The aim is to find the biaxial strain in its plane at which the mean nearest-neighbour distance of BiSbTe2S (single layer) reaches 2.9633 Å, within 0.0020 Å. This is determined from PBEsol calculations in VASP 6.6.1. No runs can be made at settings other than 0, +1.5, +3 and +4.5 %.

The first run, at 0 %, gives 2.9494 Å.

The value so far is too low. Since stretching a crystal usually moves its atoms apart, the next setting is +1.5 %, which gives 2.9624 Å. The run at +1.5 % gives 2.9624 Å, which meets the target of 2.9633 Å after two runs.